Using PBE in GPAW, I searched for the thickness of a film with (100) faces at which TiSi (Pnma) has a mean nearest-neighbour distance of 2.4656 Å, within 0.0010 Å. As for the grid, it covers 6.5, 9.8, 13.1 and 16.3 Å and nothing in between, since no other settings could be run.

I began at 16.3 Å and got 2.4750 Å.

With the first run at the end of the range already too high, the search could only move one way. Running 13.1 Å gave 2.4712 Å.

Continuing in the same direction to 9.8 Å gives 2.4656 Å.

This one is within tolerance: 2.4656 Å at 9.8 Å. That makes three runs in all.